### Finding a wanted band gap among crystals that contain hafnium

Target: a band gap of 2.316 eV, within 0.100 eV. The candidates are 9 crystals that contain hafnium. Their band gap is calculated one by one with PBEsol in Quantum ESPRESSO. The structures used here come from an earlier relaxation with PBE. Each candidate's mean atomic mass is given in the following table.

| candidate | structure | mean atomic mass (u) |
|---|---|---|
| HfSnO4 | F-43m | 60.20 |
| HfSnO4 | I4_1/amd | 60.20 |
| HfTiSi2 | P2_1/m | 70.63 |
| HfSiO4 | P-4m2 | 45.10 |
| HfGeO3 | Amm2 | 59.82 |
| Hf2ZnGeP4 | I-4 | 77.36 |
| HfCrWC3 | P3m1 | 75.06 |
| MgHfAl2O6 | R32 | 35.28 |
| Sr2CaHf2O7 | I4mm | 57.02 |

Earlier results cover crystals that contain hafnium. In them, a smaller band gap usually accompanies a higher mean atomic mass. That trend guides which candidate comes next. The opening candidate is MgHfAl2O6, with a result of 3.769 eV. Too high. The next pick is HfSiO4, whose mean atomic mass is higher, at 45.10 u. The result is 2.218 eV. That is the crystal looked for. No further candidates are needed.